The task is to find a crystal with a net spin moment per atom of 0.30 μB, within 0.01 μB, among 8 films with (10-10) faces. Each candidate is calculated separately with HSE06 in the unnamed plane-wave code. The calculations start from structures relaxed with another method, PBEsol. Earlier calculations give the density of states near the Fermi level of every candidate. These values are collected in the following table.

| candidate | crystal structure | film | DOS within 0.2 eV of the Fermi level (states/eV per atom) |
|---|---|---|---|
| Ba2TiMnSe6(10-10) | P-3m1 | 18.0 Å | 0.112 |
| Cr2CuAg3O4(10-10) | – | 10 Å, Cu at the surface | 0.128 |
| MnInCu4(10-10) | P6_3mc | 8.4 Å | 0.331 |
| Cr2Ag3AuO4(10-10) | – | 10 Å, Au at the surface | 0.128 |
| CrAg2O2(10-10) | – | 10 Å, Ag at the surface | 0.122 |
| Mn2ZnO6(10-10) | P-31m | 12.4 Å | 0.110 |
| NaCr2Ag3O4(10-10) | – | 10 Å, Na at the surface | 0.120 |
| InNi3(10-10) | P6_3/mmc | 4.6 Å | 0.356 |

Earlier results for films with (10-10) faces show that those with a higher density of states near the Fermi level mostly have a larger net spin moment per atom. This trend guides the choice of the next candidate. For Cr2Ag3AuO4(10-10), the first candidate, the calculation yields 0.54 μB. Too high a result points to a crystal with a lower density of states near the Fermi level. The choice is Ba2TiMnSe6(10-10), with 0.112 states/eV per atom. It yields 0.30 μB. This meets the target of 0.30 μB within the tolerance. The crystal sought has been found after two runs.